Selecting from crystals of space group Imma by longitudinal speed of sound

The target is a longitudinal speed of sound of 5.4 km/s, with a tolerance of 0.1 km/s. We compute candidates from 14 crystals of space group Imma one after the other, using PET-OMat-S in UPET.

The candidates and their known mean atomic mass are:

```
candidate,mean atomic mass (u)
FeRu2Sn3,102
NbCoCu,72
ScVW,93
HfVW,138
NbCrN2,43
Li2NiP2O7,21
TiCoCu,57
CoCu,61
CrAlCdS4,46
KPbBi,152
TiFePd,70
SrTiMnSe4,72
PdReS4,70
NaMnFeO4,28
```

Among crystals of space group Imma, a higher mean atomic mass has mostly gone together with a lower longitudinal speed of sound in earlier results, and the search makes use of this.

Candidate one is NbCrN2, which yields 7.3 km/s. To lower the result, we pick ScVW, whose mean atomic mass is higher at 93 u. The calculation gives 4.3 km/s. To raise the result, we pick CoCu, whose mean atomic mass is lower at 61 u. The calculation gives 5.4 km/s. The value meets the target of 5.4 km/s within the tolerance, so this crystal is the one we want.